**Tuning the mean nearest-neighbour distance of Mg3CdTe4 (P-43m) by shear strain between [001] and [110]**

Which shear strain between [001] and [110] gives Mg3CdTe4 (P-43m) a mean nearest-neighbour distance of 2.824 Å, within 0.001 Å? Runs with PBE in VASP 6.6.1 settle it. The available settings are 0, +1.12, +2.25 and +3.38 %, and no others can be run.

A run at +2.25 % yields 2.817 Å.

Too low. One point gives no direction, so the next run is at 0 %, with 2.824 Å. This meets the target of 2.824 Å within the tolerance, and the search ends after two runs.